Search over strain along [001] under uniaxial stress for ZrHf3O8 (I-42m), target density 9.763 g/cm³ within 0.010 g/cm³, using PBEsol in VASP 6.6.1. Runs are possible only at -3, -2, -1 and 0 %.

At 0 % the result is 9.610 g/cm³. The result so far is too low, and stretching a crystal usually lowers its density. −2 % is therefore next and gives 9.761 g/cm³. The target of 9.763 g/cm³ is met within tolerance, so the search stops here.